Runs with r2SCAN in GPAW 26.7.0 are used to locate the biaxial strain in the (001) plane at which the volume per atom of YN (rock salt) equals 14.28 Å³, within 0.04 Å³. Runs can be set up at -1.6, -0.8, 0, +0.8 and +1.6 %. Intermediate settings are not possible.

The first calculation, at 0 %, yields 14.62 Å³.

Value too high at this point. Because stretching a crystal usually gives it more volume, the correction points toward -0.8 %. Run at -0.8 %: 14.45 Å³.

The last two runs, joined by a straight line, put the target near -1.60 %. At -1.6 %, the nearest setting, the result is 14.27 Å³.

That meets the target 14.28 Å³ within tolerance. Search stopped after three runs.